This search aimed to find the biaxial strain in the (001) plane that brings the density of NbGe2 (I4/mmm) to 8.384 g/cm³, within 0.020 g/cm³. All runs used HSE06 in the unnamed plane-wave code. Calculations could be set up at -1.5, -0.75, 0, +0.75 and +1.5 % and at no other settings.

We started at −0.75 %, which gave 8.296 g/cm³. Because stretching a crystal usually lowers its density and the last result was too low, the next setting followed directly: −1.5 %. Its run gave 8.388 g/cm³. With that, the target was met and the search was closed.